Finding the share of Ca replaced by Sr at which CaGaGeH (P3m1) reaches a given lattice parameter a

At what share of Ca replaced by Sr does the lattice parameter a of CaGaGeH (P3m1) reach 4.1405 Å, within 0.0050 Å? To be settled by revPBE+D3(BJ) calculations in VASP. Only 0, 33.3, 66.7 and 100 % can be run, and nothing else is available.

At 100 % the result is 4.2135 Å.
An end setting was used first and its value is too high. Only one side is left to search, and 33.3 % comes next, with 4.1431 Å.
This is close enough to 4.1405 Å, so the search ends here, after two runs.